# Locating the strain along [110] under uniaxial stress that gives Si (I4_1/amd) a chosen maximum zone-centre phonon frequency without LO shift

The aim is to find the strain along [110] under uniaxial stress at which the maximum zone-centre phonon frequency without LO shift of Si (I4_1/amd) reaches 316.2 cm⁻¹, to within 2.0 cm⁻¹. Calculations with PBE in CP2K 2026.2 are used for this. The choice of setting is confined to 0, +1.5, +3 and +4.5 %.

A first run at 0 % yields 331.7 cm⁻¹. Too high at the first, end-of-range setting. That leaves settings on one side only. The next, +1.5 %, gives 319.8 cm⁻¹. The last step helped but did not reach the target. The next run, at +4.5 %, gives 301.0 cm⁻¹. The target lies between the results at +1.5 % and +4.5 %, so the next run is at +3 %, between them. It gives 310.9 cm⁻¹. Between +1.5 % and +3 % the result crosses 316.2 cm⁻¹, but no available setting gets close enough. The nearer of the two is +1.5 % (319.8 cm⁻¹). A straight-line estimate places the target at about +2.1 %.